**Searching crystals of space group P3m1 for the desired shear modulus**

This section follows a search through 9 crystals of space group P3m1 for a shear modulus of 136.30 GPa, with a tolerance of 4.00 GPa, where each candidate was calculated in turn with PET-OMat-S in UPET. The table below lists the mean nearest-neighbour distance of each candidate, as known from earlier calculations.

```
candidate,mean nearest-neighbour distance (Å)
Al4Ir2Ru2Mo,2.51
In5Ni2Ag2Bi,2.80
Si3Sn2C,2.23
Al4As3P,2.44
AlGa2As3,2.49
WMoSiC,2.29
Co7Ir3,2.51
TaV2SiC2,2.17
Ni5Pt3Si4,2.36
```

For crystals of space group P3m1, previous results indicate that the shear modulus is mostly lower when the mean nearest-neighbour distance is larger, and the search made use of this.

Si3Sn2C is taken first, and its shear modulus comes to 40.73 GPa. The value is too low, which points to a crystal with a smaller mean nearest-neighbour distance, and TaV2SiC2, whose mean nearest-neighbour distance is 2.17 Å, yields 134.59 GPa. This crystal meets the target within the tolerance and ends the search.